Using r2SCAN+rVV10 in the unnamed plane-wave code, we searched for the biaxial strain in the plane normal to [001] that brings the minimum direct gap of MoSe2 (2H-MoS2 type) to 1.8 eV, with a tolerance of 0.1 eV. The calculations could only be carried out at -3.43, 0, +1.12 and +4.55 %, so the answer has to be read from these settings.

We began at 0 % and obtained 1.5 eV. That was lower than wanted, but one run could not show which way to go, so we probed at +1.12 % as well and found 1.4 eV. A linear estimate from the latest two points places the target at roughly −3.4 %, and the run at the nearest setting, −3.43 %, returned 1.8 eV. This lies within the tolerance, so the search ended here after three runs.